### Finding the biaxial strain in the (001) plane that gives PbO (P4/nmm) a set density

We calculate the density of PbO (P4/nmm) with PET-OMat-S+D3(BJ) in UPET at several values of the biaxial strain in the (001) plane until it equals 9.23 g/cm³ within 0.01 g/cm³. The calculations can be run at -1.5, -1, -0.5 and 0 % and at no other setting.

The first run, at −1.5 %, gives 9.36 g/cm³. Stretching a crystal usually lowers its density. With the value too high, the search moves to −0.5 %, which gives 9.26 g/cm³. The last two runs, joined by a straight line, point to about −0.20 %. At 0 %, the closest available, the result is 9.23 g/cm³. This lies within the tolerance. Done after three runs.